# Reaching a target maximum atomic spin moment in Hf3CrC2N2 (P4mm) by varying the biaxial strain in the (001) plane

Goal: a maximum atomic spin moment of 2.54 μB for Hf3CrC2N2 (P4mm), within 0.01 μB, by choosing the biaxial strain in the (001) plane. Method: PBE, run in GPAW. Runs are available only at -1, -0.5, 0, +0.5 and +1 %.

The first run, at 0 %, gives 2.57 μB. We are above the target. To learn the direction, a second run is needed. At -1 % it gives 2.50 μB. A straight line through the last two runs reaches the target at about -0.43 %. The nearest available setting is -0.5 %. It gives 2.54 μB. The target was 2.54 μB. This result lies within the tolerance, so we stop after three runs.

Here is the full list of runs, in the order in which they were made.

| strain (%) | max. spin moment of an atom (μB) |
|---|---|
| 0 | 2.57 |
| -1 | 2.50 |
| -0.5 | 2.54 |